# A screen of crystals that contain oxygen by density

Our aim was to find a candidate among 11 crystals that contain oxygen with a density within 0.2 g/cm³ of 8.5 g/cm³. The calculations were done one crystal at a time in VASP with PBEsol. The table below lists the mean atomic mass of each candidate, which we already know.

```
candidate             mean atomic mass (u)
SnPbSeO2 (I4mm)                       87.4
Ca2VInO6 (P4/mmm)                     34.2
Mg3CuO4 (Pm-3m)                       25.1
LaHfNO2 (I2_12_12_1)                  72.7
K2W3O9 (P-3m1)                        55.3
Hf3SiO8 (Pmm2)                        57.6
HfGe3O8 (P-42m)                       43.7
In2O3 (P-4m2)                         55.5
MnBiO3 (R3c)                          62.4
Nb2AsPO8 (Pc)                         35.0
CdP2O6 (P-31m)                        30.0
```

For crystals that contain oxygen, a higher mean atomic mass usually goes along with a higher density, based on earlier results. This helped us choose the next candidate.

1. First we calculated CdP2O6: 5.1 g/cm³.
2. This is lower than we want, so we went to MnBiO3, whose mean atomic mass of 62.4 u is higher. We get 8.6 g/cm³.

That is close enough, so this is the one.